The question is at which strain along [010] under uniaxial stress the mean nearest-neighbour distance of Mo2TeSe2S (Pm) reaches 2.5117 Å, within 0.0006 Å. Calculations with r2SCAN+D3(BJ) in VASP 6.6.1 answer it. Runs are available only at the following settings: -3, -2, -1 and 0 %.

A first calculation at 0 % yields 2.5188 Å. It is known that stretching a crystal usually moves its atoms apart. The value reached so far is too high. The next run therefore uses -1 %. Its result is 2.5166 Å.

By a linear estimate, the target lies near -3.2 %. The next run uses -3 %, which is nearest. It gives 2.5062 Å. A straight line through the last two runs reaches the target at about -1.9 %. The nearest available setting is -2 %. It gives 2.5115 Å. The tolerance is met. The search is complete after four runs.